Calculations with HSE06@PBE in GPAW 26.7.0 are used to find at which biaxial strain in the (010) plane the band gap of HfGeO4 (Cmmm) comes to 3.61 eV, within 0.03 eV. The structures used here had been relaxed beforehand with PBEsol. Runs could be performed at -2.4, -1.6, -0.8 and 0 % and at no other settings.

To begin with, a run at 0 % gives 3.43 eV.

With the first run placed at the extreme end of the range and its result too low, the search could only move in one direction. -1.6 % was therefore tried next, giving 3.69 eV.

A straight line through the last two runs reaches the target at about -1.11 %. The nearest available setting is -0.8 %, which gives 3.56 eV.

No setting met the target. The neighbouring settings -1.6 % and -0.8 % bracket the target of 3.61 eV, but neither result falls within the tolerance. The closer of the two is -0.8 %, with 3.56 eV, and a straight line between the two results reaches the target at about -1.11 %.